## Finding a crystal of chosen minimum direct gap among crystals that contain gallium

Target: a minimum direct gap of 1.37 eV, within 0.07 eV, among 8 crystals that contain gallium. Each candidate is calculated in turn using vdW-DF-C09 in SIESTA 5.4.2. Each structure had first been relaxed with PBEsol.

The table gives the known mean atomic mass for every candidate.

| candidate | structure | mean atomic mass (u) |
|---|---|---|
| Al5GaP6 | P31m | 32.5 |
| Ca2TaGaN4 | P4mm | 48.4 |
| Ba2TaGaN4 | P4mm | 72.7 |
| Ga5In3N8 | Pm | 50.3 |
| Ba3GaN3 | P6_3/m | 74.8 |
| Al2Ga2P3Cl3 | C2 | 39.3 |
| Al7GaN8 | P4/mmm | 23.2 |
| GaAs | wurtzite | 72.3 |

Earlier results suggest that, within crystals that contain gallium, the minimum direct gap is mostly smaller where the mean atomic mass is higher. This informs the next choice.

Starting with Ca2TaGaN4, the calculated minimum direct gap is 1.09 eV. Below target. Next is Al2Ga2P3Cl3, whose mean atomic mass is lower, at 39.3 u. It returns 1.26 eV. A linear estimate from the last two results places the target near a mean atomic mass of 33.4 u. The closest remaining candidate is Al5GaP6, at 32.5 u, which gives 2.13 eV. Search closed without a match. On the results so far and the rule guiding the search, the wanted crystal should have a mean atomic mass between 32.5 u and 39.3 u, but none of the untried candidates falls within that range. The nearest result was that of Al2Ga2P3Cl3, at 1.26 eV.